## A search over share of Ga replaced by Al for the wanted formation energy of Ga3InSbAs3 (Cm)

Which share of Ga replaced by Al brings the formation energy of Ga3InSbAs3 (Cm) to -0.2250 eV/atom? We accept anything within 0.0030 eV/atom. To find out, we run PBEsol in GPAW 26.7.0. Nothing between the listed points is computed. The available settings are 0, 33.3, 66.7 and 100 %.

Start with 100 %. The value comes out at -0.2877 eV/atom. At the extreme setting used first, the computed value is too low. The remaining settings lie on a single side, and 33.3 % is taken next. It gives -0.2491 eV/atom. We moved toward the target but stopped short. The next run is at 0 %, further on. That gives -0.2266 eV/atom. This is close enough to -0.2250 eV/atom. We are done, after three runs.